At which pressure does the mean nearest-neighbour distance of SiPbN2F2 (Cmmm) reach 1.8920 Å, within 0.0020 Å? We answer this with CHGNet 0.3.0 calculations in the chgnet package. Keep in mind that runs exist for 0, 2.5, 5 and 7.5 GPa only.

At 0 GPa, the first calculation gives 1.9145 Å.
We move to 2.5 GPa, since the value so far is too high and pressure usually brings the atoms closer together. This run gives 1.9070 Å.
Drawing a straight line through the last two results, we expect the target at about 7.5 GPa. We run at the closest available setting, 7.5 GPa, and get 1.8830 Å.
A straight line through the last two runs reaches the target at about 5.6 GPa. The nearest available setting is 5 GPa, which gives 1.8925 Å.
This lies within the tolerance of the target, so no further runs are needed.